The aim of this search is to find the share of Li replaced by Na at which the density of Li2Se (antifluorite) reaches 2.825 g/cm³, within 0.010 g/cm³. Each run is an r2SCAN+D3(BJ) calculation in the unnamed code. The set of settings for which runs can be carried out is fixed to 0, 37.5, 50, 87.5 and 100 %.

Starting at 87.5 %, the calculation returns 2.747 g/cm³. The result lies below the target. With only one run, the direction is not yet known, so the next run is placed at 100 %. It gives 2.735 g/cm³. A linear estimate from the last two results places the target near 6 %. The next run is therefore at 0 %, the closest setting available, and it gives 2.971 g/cm³. A straight line through the last two runs reaches the target at about 62 %. The nearest available setting is 50 %, which gives 2.779 g/cm³. The last two results define a straight line that reaches the target at about 38 %. Since the closest setting available is 37.5 %, the next run uses it and gives 2.823 g/cm³. With this result inside the tolerance, the workflow stops, having used five runs in total.